Our task is to find the biaxial strain in its plane for which the mean nearest-neighbour distance of HfPtSe2S2 (single layer) comes to 2.4661 Å, allowing a deviation of 0.0010 Å. The calculations are done with SCAN in VASP. Runs were not possible at arbitrary settings. We could use 0, +0.8, +1.6 and +3.2 % and no others.

A first run at 0 % returns 2.4555 Å. The result so far is too low. Since stretching a crystal usually moves its atoms apart, the next setting should lie on the side that corrects this, so we ran +1.6 %, which gave 2.4656 Å. This result meets the target within the tolerance, so we stopped the search at this point.